### Which share of Al replaced by Si gives AlRu (CsCl type) the density we want?

Here the task is to tune the share of Al replaced by Si until the density of AlRu (CsCl type) is 8.05 g/cm³, within 0.03 g/cm³. The runs are done with PBEsol in VASP 6.6.1. In this exercise, calculations are limited to 0, 25, 50, 75 and 100 %.

The first run, at 25 %, gives 8.28 g/cm³. This value is above the target. With only one point, the direction is not yet clear, so we try 50 % next and get 8.48 g/cm³. The last step went the wrong way, so the next run is on the other side, at 0 %. It gives 8.06 g/cm³. This is within the tolerance, so the search ends here.